### Searching crystals of two elements for a given electron mean free path at 300 K

The candidates are 13 crystals of two elements. The goal is an electron mean free path at 300 K of 13.54 nm, within 0.90 nm. Each candidate is calculated separately with r2SCAN in the unnamed code. Earlier calculations give the Drude plasma energy for every candidate. They are listed below.

| candidate | structure | Drude plasma energy (eV) |
|---|---|---|
| WMo2 | I4/mmm | 8.0 |
| CuAg3 | I4/mmm | 9.0 |
| LaGa2 | I4_1/amd | 3.9 |
| TiAl3 | Pmmm | 4.1 |
| IrW | P4/mmm | 7.4 |
| Al2Cu | antifluorite | 8.1 |
| LiZr | CsCl type | 4.2 |
| LaMg | CsCl type | 3.6 |
| TiIn | Pmma | 3.5 |
| WP | NiAs type | 6.1 |
| Sc2N | I4_1/amd | 2.5 |
| AlCu2 | Cmcm | 7.8 |
| Ta2W | P-3m1 | 6.8 |

Among crystals of two elements, a higher Drude plasma energy mostly goes with a longer electron mean free path at 300 K. The search uses this to choose the next candidate. The first candidate is Sc2N. Its electron mean free path at 300 K comes out as 2.45 nm. Since the value is too low, the next crystal needs a higher Drude plasma energy. LiZr has a Drude plasma energy of 4.2 eV. Its calculated value is 2.81 nm. This result is too low. The next candidate therefore has a higher Drude plasma energy. It is WP, with a Drude plasma energy of 6.1 eV. Its result is 5.41 nm. The target is higher than this result. The next choice is AlCu2, whose Drude plasma energy is higher, at 7.8 eV. It gives 19.20 nm. The linear estimate through the last two points is a Drude plasma energy of about 7.1 eV. No remaining candidate matches it exactly. Ta2W is nearest, at 6.8 eV, and gives 5.76 nm. From the two latest results, a linear estimate puts the target at a Drude plasma energy of 7.4 eV. The next candidate is IrW, whose Drude plasma energy is 7.4 eV. The calculation gives 12.91 nm. Its result matches the target of 13.54 nm within the tolerance. This crystal is the one sought.